For V6PdPt (Pm-3), we want to find the biaxial strain in the (001) plane at which the density comes to 9.01 g/cm³, within 0.02 g/cm³. We answer this with calculations using MACE-MPA-0 in MACE. It helps to know from the start that runs are possible only at -1.5, -0.75, 0, +0.75 and +1.5 % and at no setting in between.

To start, we run the calculation at 0 %. It gives 9.10 g/cm³. At this point the result is too high. Here a basic fact helps us: stretching a crystal usually lowers its density. Following it, we choose +1.5 % for the next run and obtain 8.94 g/cm³. If we draw a straight line through the last two results, it meets the target at roughly +0.84 %. We take the closest available setting, +0.75 %, and get 9.02 g/cm³. Because this is within the tolerance, the search is finished after three runs.